## Finding a crystal with a set density among crystals of three elements

Goal: find among 9 crystals of three elements a crystal whose density is 10.58 g/cm³, within 0.20 g/cm³. Each candidate was calculated separately with LDA in SIESTA.

The mean atomic mass was already known for every candidate and is listed below.

```
candidate  structure  mean atomic mass (u)
TaWSi4          C2/m                    80
ZnPb2N2       I4/mmm                   102
HfAlCu2      Heusler                    83
LiIn2Pt      Heusler                   108
MgPbS2           R3m                    74
Ga2TeSe         P3m1                    87
TiWO4           Cmmm                    49
Si2GeC         P-4m2                    35
Ta3NbS10          Pm                    68
```

Among crystals of three elements, a higher mean atomic mass had mostly gone with a higher density in earlier results, and we chose candidates accordingly.

We started with HfAlCu2, which gave 9.90 g/cm³. Too low. The next candidate, Ga2TeSe, had a higher mean atomic mass of 87 u and came out at 5.43 g/cm³. Ga2TeSe did not follow the rule of thumb: its result lay further from the target. The mean atomic mass was not all that mattered, so we kept going. Since the result was too low, we chose LiIn2Pt, with a higher mean atomic mass (108 u). Its result was 10.56 g/cm³. The result was within the tolerance, and the search ended with this crystal.